Searching among crystals of space group P3m1 for a chosen minimum optical phonon frequency

This study searches among 14 crystals of space group P3m1 for one with a minimum optical phonon frequency of 60.1 cm⁻¹, to within 3.0 cm⁻¹, calculating candidates one by one with PBE in the unnamed code. The table below gives the mean nearest-neighbour distance of each candidate, taken from earlier calculations.

| candidate | mean nearest-neighbour distance (Å) |
|---|---|
| AlGaBAs3 | 2.2855 |
| Ge5C7 | 1.8167 |
| YAl2N3 | 1.9597 |
| AlIn2Sb2P | 2.6485 |
| MgGeN2 | 1.8930 |
| GeSn2Te2Se | 2.9482 |
| Si4GeSn | 2.4246 |
| Ga3SbAs2 | 2.5175 |
| Ga3InSb2As2 | 2.5991 |
| MgZnTe2 | 2.7151 |
| Si2SnPb5 | 2.7555 |
| Hg3TeS2 | 2.6297 |
| Mg2Zn4Se5S | 2.4763 |
| BSbP2 | 2.1677 |

Earlier results for crystals of space group P3m1 show that those with a larger mean nearest-neighbour distance mostly have a lower minimum optical phonon frequency. This trend guides the choice of the next candidate.

For GeSn2Te2Se, the first candidate, the result is 46.8 cm⁻¹.

The value is below the target. The next candidate therefore has a smaller mean nearest-neighbour distance: Si2SnPb5, at 2.7555 Å, gives 16.0 cm⁻¹.

The result for Si2SnPb5 moved away from the target, contrary to the rule of thumb, so the mean nearest-neighbour distance is evidently not all that counts. The search continues. Since the last result is too low, AlGaBAs3 is chosen next for its smaller mean nearest-neighbour distance of 2.2855 Å. The calculation gives 60.3 cm⁻¹.

This crystal meets the requirement, and the search is complete after three runs.